The aim is to find, among 11 crystals of space group P-6, a crystal whose band gap is 2.978 eV to within 0.020 eV. Candidates are calculated one after another using LDA in GPAW. Prior to these calculations, all structures were relaxed using PBE.

Known values of mean atomic mass for the candidates are listed in the following table.

```
candidate    mean atomic mass (u)
V3In3N8                        44
CdW6SnSe6                     129
CdW6SiSe6                     123
Ti3Co3SiGe2                    55
CaHgGeSe3                      92
CaHgPbSe3                     114
Ge3Sn3N8                       49
CaHgSnSe3                      99
Si3Ge3N8                       30
TaVN2                          65
CdW6PbSe6                     135
```

Previous calculations on crystals of space group P-6 show that a smaller band gap is mostly found together with a higher mean atomic mass. The next candidate is chosen with this in mind.

1. The first candidate is V3In3N8, with a band gap of 0.249 eV.
2. The last value being too low, Si3Ge3N8 follows, with a lower mean atomic mass of 30 u. It returns 2.989 eV.

With this result inside the tolerance, the crystal is identified and the search stops.